In this exercise, the maximum zone-centre phonon frequency without LO shift of 11 crystals of space group Cm is calculated candidate by candidate with PET-OMAD-S in UPET, until one is found at 749 cm⁻¹ within 20 cm⁻¹.

For each candidate, the mean nearest-neighbour distance has already been calculated. The table gives these values.

| candidate | mean nearest-neighbour distance (Å) |
|---|---|
| TiSn3Se4S4 | 2.5378 |
| GeSn3Pb3 | 2.7931 |
| Sc4AlInSb6 | 2.7645 |
| Si2Ge3C | 2.1188 |
| Ge7Sn3Pb2 | 2.5674 |
| Si2Ge2C | 2.1273 |
| Ga8Sb3As5 | 2.4862 |
| MgHg3Se2S2 | 2.5246 |
| TaNbWP3 | 2.4748 |
| Al3Ga2Sb3As2 | 2.5340 |
| W5Mo2C7 | 2.1843 |

The choice is guided by a tendency seen in earlier results for crystals of space group Cm: a larger mean nearest-neighbour distance mostly goes with a lower maximum zone-centre phonon frequency without LO shift.

The search starts at Sc4AlInSb6, whose calculated maximum zone-centre phonon frequency without LO shift is 283 cm⁻¹. The value lies below the target, which points to a crystal with a smaller mean nearest-neighbour distance. For Si2Ge2C, with 2.1273 Å, the result is 657 cm⁻¹. The result falls short of the target. We therefore turn to Si2Ge3C, whose mean nearest-neighbour distance is smaller at 2.1188 Å, and obtain 760 cm⁻¹. This meets the requirement, and the search is complete after three runs.